At which pressure does the mean nearest-neighbour distance of Sc2Al3B3N8 (Pm) come to 1.7012 Å, within 0.0008 Å? This is determined with PBEsol in VASP. Computations were restricted to 0, 2, 4 and 8 GPa.

Starting at 0 GPa, the result is 1.7182 Å.

Because pressure usually brings the atoms closer together, a value that is too high calls for 2 GPa. This gives 1.7137 Å.

A linear estimate from the last two runs puts the target at about 7.6 GPa. The nearest setting available is 8 GPa, which gives 1.7015 Å.

This lies within tolerance, so the search stops after three runs.

The runs described above are summarized in the following table, in order of execution.

| pressure (GPa) | mean nearest-neighbour distance (Å) |
|---|---|
| 0 | 1.7182 |
| 2 | 1.7137 |
| 8 | 1.7015 |